**Which of the films with (0001) faces that contain tantalum has the wanted density of states near the Fermi level**

Which of 11 films with (0001) faces that contain tantalum has a density of states near the Fermi level of 1.52 states/eV per atom, within 0.03 states/eV per atom? The density of states near the Fermi level is calculated for one candidate at a time, with PBEsol in VASP 6.6.1. The table below shows the mean nearest-neighbour distance for each candidate. The values come from earlier calculations.

| candidate | crystal structure | film | mean nearest-neighbour distance (Å) |
|---|---|---|---|
| Ta2Co9Mo(0001) | R-3m | 18.4 Å | 2.449 |
| Ta5Co9Ag6(0001) | – | 10 Å, Ag at the surface | 2.449 |
| Ta5Al6Co9(0001) | – | 10 Å, Al at the surface | 2.466 |
| TaSi2(0001) | P6_422 | 13.1 Å | 2.574 |
| TaMo4(0001) | R-3m | 18.2 Å | 2.648 |
| TaCo3(0001) | – | 10 Å, Co at the surface | 2.483 |
| Zr2Ta3(0001) | R-3m | 14.6 Å | 2.762 |
| Ti11Ta2(0001) | – | 12 Å, Ta at the surface | 2.618 |
| TaSiGe(0001) | P3_212 | 11.1 Å | 2.589 |
| Ti3Ta2(0001) | – | 12 Å, Ta at the surface | 2.843 |
| TaNb2Ru9(0001) | P-3m1 | 6.7 Å | 2.650 |

Earlier results for films with (0001) faces that contain tantalum show a trend. Those with a larger mean nearest-neighbour distance mostly have a higher density of states near the Fermi level. We use this to guide the choice. TaMo4(0001) is the first candidate. It gives 0.68 states/eV per atom. The value falls short of the target. Ti3Ta2(0001), whose mean nearest-neighbour distance is larger at 2.843 Å, is calculated next. It gives 1.63 states/eV per atom. The result is above the target. The next choice is Zr2Ta3(0001), with a smaller mean nearest-neighbour distance of 2.762 Å. It gives 1.52 states/eV per atom. With 1.52 states/eV per atom, Zr2Ta3(0001) meets the target. In total, three runs were made.